Which pressure brings the volume per atom of Si5Ge2C3 (I-4m2) to 13.88 Å³, within 0.03 Å³? Calculations with PBE, carried out in CP2K, settle this. Only the settings 0, 1.5, 3, 4.5 and 6 GPa can be computed.

We begin at 1.5 GPa. The result is 14.03 Å³. At this stage the value is too high. Because pressure lowers the volume per atom, the search moves to 4.5 GPa. The result is 13.74 Å³. The last two runs define a straight line. It meets the target at roughly 3.1 GPa, so the next run is at 3 GPa. The value is 13.88 Å³. The result falls within the tolerance around the target. The search is complete after three runs.